# Selection from crystals that contain silver by density of states near the Fermi level

Calculations with PBE+SOC in GPAW are performed on one candidate at a time to find which of 9 crystals that contain silver has a density of states near the Fermi level of 0.56 states/eV per atom, within 0.01 states/eV per atom. The crystal structures had previously been relaxed with PBEsol. The mean atomic mass is already known for each candidate and is listed in the following table.

| candidate | mean atomic mass (u) |
|---|---|
| Hf2Ag (I4/mmm) | 154.95 |
| AlAg (WC type) | 67.43 |
| Lu4Ag2AuPt (R-3m) | 163.46 |
| Al3Ag (I4/mmm) | 47.20 |
| InAg2Sn (P4/mmm) | 112.32 |
| CdCuAg (Imma) | 94.61 |
| AgPt3 (Cmmm) | 173.28 |
| CuAg2Sn (Pmn2_1) | 99.50 |
| CaGaAgSb2 (P3m1) | 92.24 |

The choice of candidates was guided by earlier results for crystals that contain silver, according to which those with a higher mean atomic mass mostly show a higher density of states near the Fermi level.

The first crystal examined is Hf2Ag, and its density of states near the Fermi level is 0.42 states/eV per atom. The result lies below the target. Accordingly, AgPt3, whose mean atomic mass of 173.28 u is higher, is calculated next and gives 0.88 states/eV per atom. A linear estimate from the two most recent results suggests a mean atomic mass of roughly 160.53 u. The closest candidate left is Lu4Ag2AuPt, at 163.46 u, which yields 0.53 states/eV per atom. No further crystal was identified. From the results obtained so far and the rule used to guide the search, the desired crystal is expected to have a mean atomic mass between 163.46 u and 173.28 u, yet none of the remaining candidates falls in this interval. The closest value was found for Lu4Ag2AuPt, at 0.53 states/eV per atom.